Selecting a crystal by refractive index at 589 nm with excitons from crystals that contain oxygen

A refractive index at 589 nm with excitons of 1.970, within 0.020, is the target for a search among 10 crystals that contain oxygen. The calculations use HSE06+BSE in VASP 6.6.1, one candidate after another. Before these calculations, the structures had been relaxed with r2SCAN. For each candidate, the mean atomic mass is already available:

| candidate | mean atomic mass (u) |
|---|---|
| YAuO2 (R-3m) | 79.5 |
| Ca2SiO4 (I4/mmm) | 24.6 |
| NaNbO3 (R3c) | 32.8 |
| SnSiO4 (P2_1/c) | 35.1 |
| BaSO4 (Cmcm) | 38.9 |
| VGaO4 (Cmcm) | 30.8 |
| KAlO2 (P4_12_12) | 24.5 |
| BeO (rock salt) | 12.5 |
| BaZrO3 (cubic perovskite) | 55.3 |
| CaTi2PbO6 (Pmm2) | 43.9 |

The search is guided by a trend seen in earlier results for crystals that contain oxygen: where the mean atomic mass is higher, the refractive index at 589 nm with excitons is mostly higher as well.

1. For the first candidate, NaNbO3, the refractive index at 589 nm with excitons comes out as 2.298.
2. To lower the result, a crystal with a lower mean atomic mass is taken: BeO (12.5 u). Its result is 1.947.
3. This is too low, so the next candidate has a higher mean atomic mass: KAlO2, at 24.5 u. It gives 1.709.
4. The rule of thumb fails for KAlO2, whose result moved away from the target. The mean atomic mass does not settle the matter alone. To raise the result, a crystal with a higher mean atomic mass is taken: VGaO4 (30.8 u). Its result is 2.148.
5. Drawing a straight line through the last two results gives a mean atomic mass of about 28.2 u. Ca2SiO4, with 24.6 u, lies nearest and yields 1.964.

This is the crystal that was looked for, and the search stops here.